### Finding the pressure that gives Au2SiP2 (Cmcm) a desired lattice parameter b

To find out which pressure gives Au2SiP2 (Cmcm) a lattice parameter b of 11.140 Å, within 0.007 Å, we carry out a series of r2SCAN calculations in the unnamed code. Calculations are available only at the following settings: 0, 1.5, 3 and 4.5 GPa.

We begin at 0 GPa and obtain 11.237 Å. The value so far is too high. Since pressure usually shortens the lattice parameters, the next setting to try is 1.5 GPa, which gives 11.185 Å. A straight line through the last two runs reaches the target at about 2.8 GPa. The nearest available setting is 3 GPa, which gives 11.139 Å. With that, the target is met within the tolerance, and the search ends.

Each run mentioned above appears in the table that follows, listed in the sequence in which it was made.

\begin{tabular}{lr}
\hline
pressure (GPa) & b (Å) \\
\hline
0 & 11.237 \\
1.5 & 11.185 \\
3 & 11.139 \\
\hline
\end{tabular}